This entry records a search for the biaxial strain in the (110) plane at which SrCl2 (fluorite) attains a volume per atom of 28.545 Å³ to within 0.030 Å³, using PBE+D3(BJ) in CP2K 2026.2. For this question the available runs cover -1, -0.5, 0, +0.5 and +1 % only.

The first run, at -1 %, gives 28.255 Å³. Given that stretching a crystal usually gives it more volume, a result that is too low calls for a move toward -0.5 %. The run there gives 28.404 Å³.

A linear estimate from the last two results puts the target near -0.03 %, so the next run is at 0 %, the closest setting available, and gives 28.543 Å³. With this the result falls inside the tolerance, so no further runs are needed.